At which pressure does BaZrAl2O6 (P2_1/c) attain a lattice parameter a of 5.3860 Å, within 0.0080 Å? Rigid-ion Morse calculations in LAMMPS 22 Jul 2025 address this. Within this study, simulations are restricted to 0, 2.5, 5 and 10 GPa.

Initially, at 0 GPa, the value is 5.4675 Å. Physical reasoning sets the next step: pressure usually shortens the lattice parameters. As the value is too high, the search continues at 2.5 GPa and obtains 5.4295 Å. Linear estimation from the last two points suggests about 5.4 GPa, so 5 GPa is run next, yielding 5.3913 Å. This value is within the tolerance, and the search stops here after three runs.

For reference, each run is given below in chronological order.

```
pressure (GPa)   a (Å)
0               5.4675
2.5             5.4295
5               5.3913
```